It is to be determined at which share of N replaced by As the density of GaN (wurtzite) reaches 5.554 g/cm³, within 0.040 g/cm³. This is answered by calculations with r2SCAN+rVV10 in the unnamed code. Only the settings 0, 33.3, 50, 83.3 and 100 % are available for runs.

A first calculation at 50 % yields 5.902 g/cm³.

As the value exceeds the target and the direction of change is not yet known, a further run at 0 % is carried out. It yields 6.152 g/cm³.

The direction of the last step was incorrect. A run in the opposite direction, at 83.3 %, gives 5.538 g/cm³.

This result is accepted as within the tolerance, and the search is concluded.

Interpolating between the calculated points, the setting for exactly 5.554 g/cm³ is estimated to be about 81.8 %.